**Search over biaxial strain in the (001) plane for a chosen density of Si2Ge4SnPb (I-4)**

For Si2Ge4SnPb (I-4) I look for the biaxial strain in the (001) plane that brings the density to 5.839 g/cm³, give or take 0.010 g/cm³, using LDA in CP2K. Runs are possible at -2, -1, 0, +1 and +2 % only, so I have to work with those points.

Starting point: −2 %, giving 5.978 g/cm³.

Stretching a crystal usually lowers its density. With the current value too high, that points me to −1 %, and the run there gives 5.903 g/cm³.

A straight line through the last two runs reaches the target at about −0.1 %. The nearest available setting is 0 %, which gives 5.832 g/cm³.

That is within the tolerance, so I stop here after three runs.

Below is each run from the steps above, kept in the order I carried them out.

```
strain (%)	density (g/cm³)
-2	5.978
-1	5.903
0	5.832
```